# Searching among crystals that contain zirconium for a crystal with a prescribed Fermi velocity

Which of 13 crystals that contain zirconium has a Fermi velocity of 3.9 ×10⁵ m/s, to within 0.3 ×10⁵ m/s? To answer this, the Fermi velocity is calculated candidate by candidate with rSCAN, using VASP 6.6.1. The table below gives, for each candidate, the volume per atom obtained in earlier calculations.

| candidate | structure | volume per atom (Å³) |
|---|---|---|
| ZrRu | CsCl type | 17.293 |
| ZrSi | Cmmm | 18.249 |
| ZrTiN2 | P-6m2 | 10.760 |
| ZrHf | WC type | 22.784 |
| ZrC | NiAs type | 13.731 |
| ZrTa | P-3m1 | 20.480 |
| ZrHfN2 | P4/mmm | 11.729 |
| ZrN | rock salt | 12.023 |
| ZrTaC2 | P4/mmm | 11.942 |
| ZrHfCN | P3m1 | 12.611 |
| ZrN | NiAs type | 12.499 |
| ZrAs | rock salt | 20.273 |
| ZrTi | CsCl type | 19.872 |

The choice of candidate follows a trend seen in earlier results for crystals that contain zirconium: where the volume per atom is larger, the Fermi velocity is mostly lower.

As the first candidate we take ZrAs. Its Fermi velocity comes out at 7.4 ×10⁵ m/s.

Since the result lies above the target, we turn to a crystal with a larger volume per atom, namely ZrHf at 22.784 Å³. It gives 3.7 ×10⁵ m/s.

With this value inside the tolerance, the crystal sought has been found, and the search ends after two runs.